We search 11 crystals of two elements for an elastic constant C12 of 69.69 GPa, within 4.00 GPa. Candidates are calculated one by one with PET-OMat-S in UPET 0.3.1.

From earlier calculations, the candidates have these volumes per atom:

| candidate | structure | volume per atom (Å³) |
|---|---|---|
| Ni5Te8 | P-3m1 | 21.580 |
| PtAs2 | Pa-3 | 18.569 |
| Zn3O4 | Fd-3m | 11.130 |
| Mn3Ge | Pm-3n | 11.722 |
| Ni3Ge | Cu3Au type | 11.359 |
| HfMo2 | cubic Laves | 18.055 |
| Zn6Mo | Fm-3m | 16.423 |
| ScSb | rock salt | 25.586 |
| Be12Ni | I4/mmm | 8.172 |
| AgSn3 | I4/mmm | 25.326 |
| Co3Pd | P-3m1 | 12.152 |

Earlier results on crystals of two elements show volume per atom and elastic constant C12 moving in opposite directions in most cases. So a larger volume per atom points to a lower elastic constant C12. Zn3O4 is tried first. Its elastic constant C12 is 119.55 GPa. Since the value is too high, the next candidate has a larger volume per atom. That is HfMo2, with 18.055 Å³. Its result is 161.51 GPa. HfMo2 breaks the rule, since its result moved away from the target. The volume per atom alone does not decide. We continue. Since the value is too high, the next candidate has a larger volume per atom. That is ScSb, with 25.586 Å³. Its result is 23.36 GPa. A straight line through the last two results puts the target at a volume per atom of about 23.060 Å³. The closest remaining candidate is Ni5Te8, at 21.580 Å³. It gives 45.55 GPa. This lies below the target. We move to a smaller volume per atom and pick PtAs2 (18.569 Å³). It gives 70.97 GPa. The target was 69.69 GPa, and this crystal meets it. We stop after five runs.